The in-plane stress of ZrTiV2Co4Si4 (Pm) is to reach 5.963 GPa, within 0.700 GPa, by choice of the biaxial strain in the (001) plane. Runs use PBE in VASP. Runs are possible only at the following settings: -2, -1, +1 and +2 %.

The first run, at +1 %, gives 3.168 GPa.

So far the result is too low, and because more stretching needs more tensile stress, the search moves to +2 %: 6.072 GPa. That is close enough to the target, so the search stops here.